### Screening crystals of space group Imm2 that contain oxygen by effective electron mass: a guide for beginners

Suppose we need a crystal with an effective electron mass of 0.402 mₑ, within 0.020 mₑ, and we have 9 crystals of space group Imm2 that contain oxygen to choose from. The effective electron mass is calculated with PBEsol in the unnamed plane-wave code, one candidate at a time. The band gap of each candidate is already known from earlier calculations, and the table below lists it.

```
candidate   band gap (eV)
LuYGa2O6              3.7
Sr2Ca2As2O            1.0
Mg2Zn2CdO5            0.9
Hf2SiGeO8             2.4
Sr2Ca2Sb2O            0.8
BaSrZr2O6             3.5
Cs5RbO6               1.7
SrHf2PbO6             3.4
Sr2Ca2Bi2O            0.7
```

To choose among the candidates, we rely on earlier results for crystals of space group Imm2 that contain oxygen. In those, a larger band gap has mostly been accompanied by a larger effective electron mass.

1. We begin with Mg2Zn2CdO5, whose effective electron mass comes out as 0.215 mₑ.
2. The result is too low. Following our rule, we turn to Hf2SiGeO8, which has a larger band gap of 2.4 eV, and obtain 0.409 mₑ.

With this result we have found the crystal we were after, and no further calculations are needed. In total, the search for 0.402 mₑ took two runs.